To find the biaxial strain in the (001) plane that brings the mean nearest-neighbour distance of CsPbCl3 (cubic perovskite) to 3.0740 Å (within 0.0020 Å), I ran a series of SevenNet-0 calculations with SevenNet. The choice is limited to -1.6, -0.8, 0, +0.8 and +1.6 %, so any answer has to be one of those.

The run at +0.8 % is the starting point, and it yields 3.1134 Å. The value so far is too high. Since stretching a crystal usually moves its atoms apart, the next setting to try is -0.8 %, and that gives 3.0905 Å.

Drawing a straight line through the last two points puts the target near -1.95 %. The closest setting I can use is -1.6 %, and it gives 3.0727 Å. The result is within the tolerance around the target, which ends the search after three runs.